### A chosen mean nearest-neighbour distance for SiGe7 (Pmm2), reached by varying the biaxial strain in the (100) plane

The question is at what biaxial strain in the (100) plane the mean nearest-neighbour distance of SiGe7 (Pmm2) equals 2.43 Å, give or take 0.01 Å. Each run is a PBEsol calculation in GPAW. Only a fixed set of settings can be run here: -3, -1.5, 0, +1.5 and +3 %.

Run one is at +1.5 % and yields 2.45 Å. The value so far is too high. Since stretching a crystal usually moves its atoms apart, the next setting to try is -1.5 %. It gives 2.41 Å. Drawing a straight line through the last two results gives roughly 0.0 %. The nearest setting we can use is 0 %, and it gives 2.43 Å. That meets the target. At 0 %, the value is 2.43 Å, and the search took three runs.